Aim: find which of 11 crystals that contain tungsten has a formation energy of -0.97 eV/atom, within 0.02 eV/atom. The formation energy is calculated with PBE+D3(BJ) in VASP 6.6.1, one candidate at a time.

Table: mean nearest-neighbour distance for each candidate, from earlier calculations.

```
candidate         mean nearest-neighbour distance (Å)
W3MoTe7Se (Pm)                                   2.72
W4SeS7 (Pm)                                      2.42
ZrWTe2S2 (P-6m2)                                 2.69
NbW3Se2S6 (P3m1)                                 2.44
TiNbW2Se8 (P3m1)                                 2.55
TaWSn2S8 (Pmm2)                                  2.47
HfWSe4 (P-6m2)                                   2.60
NbW3Te3Se5 (Cm)                                  2.59
VW2MoS8 (P-6m2)                                  2.39
WTeSe (P-3m1)                                    2.60
PtWS4 (C2/m)                                     2.40
```

The choice uses a trend seen before in crystals that contain tungsten. Crystals of this kind with a larger mean nearest-neighbour distance mostly have a higher formation energy. The first candidate, WTeSe, gives -0.28 eV/atom. The last result is too high, so the search moves to a smaller mean nearest-neighbour distance. VW2MoS8 (2.39 Å) gives -0.97 eV/atom. This crystal meets the target. The search is complete.